# Screening crystals of space group P-3m1 that contain arsenic for formation energy

Which of 9 crystals of space group P-3m1 that contain arsenic has a formation energy of -1.05 eV/atom, within 0.05 eV/atom? The formation energy is calculated with LDA in SIESTA, one candidate at a time. For each candidate, the mean nearest-neighbour distance is known from earlier calculations:

```
candidate	mean nearest-neighbour distance (Å)
As3Se2S	2.719
BSbAs2	2.314
SrMg2As2	2.754
BaMg2As2	2.808
SrZn2As2	2.624
AlBAs2	2.173
Ge2As2O5	2.194
AlIn2As3	2.722
SrCu2As2	2.522
```

Earlier data on crystals of space group P-3m1 that contain arsenic show that the formation energy is mostly lower where the mean nearest-neighbour distance is larger. This holds for crystals of space group P-3m1 that contain arsenic and directs the search.

First, AlIn2As3 is calculated: -0.15 eV/atom. This is too high, so a crystal with a larger mean nearest-neighbour distance is next: BaMg2As2, at 2.808 Å. It gives -1.04 eV/atom. This is the crystal sought. The search took two runs.